Among 14 crystals of space group Imm2, one with a transverse speed of sound of 3.35 km/s, within 0.10 km/s, is sought. Calculations use PET-OMat-S in UPET 0.3.1, one candidate per run. For each candidate, the mean nearest-neighbour distance is available from earlier calculations. The values are as follows.

```
candidate   mean nearest-neighbour distance (Å)
B5Sb3As2                                   2.15
CoCuAg                                     2.59
Ga2InP3                                    2.41
Al2GaIn2N5                                 1.96
AlIn2SbAs2                                 2.64
NbVAsP                                     2.50
Al2CuAg                                    2.65
FeNi2Pt2                                   2.50
AlIn2As2N                                  2.35
W7MoN8                                     2.17
NaLiAu2Ge2                                 2.71
ZrHf3N4                                    2.27
TiTaN2                                     2.19
Hf3Nb2C2N3                                 2.26
```

The choice is guided by earlier results for crystals of space group Imm2: where the mean nearest-neighbour distance is larger, the transverse speed of sound is mostly lower.

The search starts with Hf3Nb2C2N3: transverse speed of sound is 3.61 km/s.

The result is above target. Next is AlIn2As2N, with a larger mean nearest-neighbour distance of 2.35 Å, giving 1.58 km/s.

The last two results, joined by a straight line, point to a mean nearest-neighbour distance of about 2.27 Å. Next is ZrHf3N4 (2.27 Å): 3.46 km/s.

The search rule, applied to the data collected, narrows the required mean nearest-neighbour distance to between 2.27 Å and 2.35 Å. None of the candidates still untested lies inside these limits. ZrHf3N4 came closest, with 3.46 km/s. The search is therefore stopped without a crystal that meets the target of 3.35 km/s.